The question is which of 11 crystals of space group C222_1 has a band gap of 3.28 eV, within 0.20 eV. We calculate the band gap with PBEsol in VASP 6.6.1, one candidate at a time. Earlier calculations already give the mean nearest-neighbour distance for every candidate. These values are collected here.

```
candidate    mean nearest-neighbour distance (Å)
AlGa2In2Sb5                                2.696
In3As2P                                    2.582
Na2ZnSiO4                                  1.841
CO2                                        1.383
Li2HgGeO4                                  1.871
AlPO4                                      1.568
Na2HgSiO4                                  1.875
Y3TaO7                                     2.088
Na2CdSiO4                                  1.870
Hg3Te2Se                                   2.718
Lu3TaO7                                    2.074
```

For crystals of space group C222_1, previous results suggest that the mean nearest-neighbour distance and the band gap tend to move in opposite directions: a larger mean nearest-neighbour distance mostly means a smaller band gap. The search makes use of this.

1. For the first candidate, In3As2P, the result is 0.00 eV.
2. That is too low, so the next candidate should have a smaller mean nearest-neighbour distance. We chose Na2HgSiO4, whose mean nearest-neighbour distance is 1.875 Å, and it gives 1.63 eV.
3. Since the value is too low, we picked AlPO4, which has a smaller mean nearest-neighbour distance of 1.568 Å. The result is 5.53 eV.
4. A straight line through the last two results puts the target at a mean nearest-neighbour distance of about 1.745 Å. Of the remaining candidates, Na2ZnSiO4 (1.841 Å) comes nearest, and it gives 3.16 eV.

This crystal meets the target within the tolerance, so no further candidates were needed after four runs.